Finding the biaxial strain in the (100) plane that gives In2Si2O7 (C2/m) a target in-plane stress

This work finds, by LDA calculations with GPAW, the biaxial strain in the (100) plane for which the in-plane stress of In2Si2O7 (C2/m) equals -6.769 GPa to within 0.700 GPa. Runs are available at -3, -1.5, +1.5 and +3 % and at no intermediate values.

Starting from +1.5 %, the result is 3.397 GPa.

Because more stretching needs more tensile stress, a result that is too high points to -3 % as the next setting. This run gives -7.157 GPa. This value is within the tolerance, and the search stops here after two runs.